Sequential HSEsol calculations in the unnamed plane-wave code are used to identify, among 16 crystals of three elements, a crystal with a minimum direct gap of 2.94 eV within 0.20 eV. Geometries were taken from a preceding PBEsol relaxation.

For guidance, the already known mean atomic mass of the candidates is tabulated below.

```
candidate,structure,mean atomic mass (u)
Mg3Zn2O5,R-3m,28.37
Mg5Zn2O7,C2/m,26.02
CuScO2,P6_3/mmc,35.12
GaCuTe2,I-42d,97.12
SrZrO3,cubic perovskite,45.37
Ge3Sn3N8,Imm2,49.01
Zn3TeO6,R3,41.97
TaCu3Se4,P-43m,85.93
LaYO3,P3m1,55.16
LiBeN,P2_1/c,9.99
Al3In2Sb5,R3m,91.94
CaTiO3,R-3,27.19
Si2CO6,C2,18.24
ScInN2,R-3m,46.95
Si3Ge5Sn2,R3m,68.48
AlGa3Sb4,R3m,90.40
```

Earlier results for crystals of three elements show that a higher mean atomic mass mostly accompanies a smaller minimum direct gap. This trend guides the choice of candidates.

The first calculation, for Mg3Zn2O5, yields 4.64 eV.

This is above the target, so the next candidate has a higher mean atomic mass: Ge3Sn3N8, with a mean atomic mass of 49.01 u. It gives 1.65 eV.

A linear estimate in mean atomic mass gives about 40.11 u. The best match left is Zn3TeO6 (41.97 u), with 3.06 eV.

With this result, the crystal matching the target of 2.94 eV is found.